This section determines the biaxial strain in the (001) plane at which the minimum direct gap of PbTiO3 (P4mm) reaches 1.679 eV, within 0.010 eV. The answer is obtained from revTPSS calculations in VASP. The available runs are restricted to the settings -0.8, 0, +0.8 and +1.6 %.

The first run, at 0 %, gives 1.816 eV. As the value is too high and its dependence on the setting is not yet known, the next run is placed at −0.8 %. It gives 1.921 eV. Drawing a straight line through the two most recent results gives about +1.04 % for the target. The run at +0.8 %, the nearest available setting, gives 1.740 eV. A straight line through the last two runs reaches the target at about +1.34 %. The nearest available setting is +1.6 %, which gives 1.684 eV. This lies within the tolerance, and the search is complete after four runs.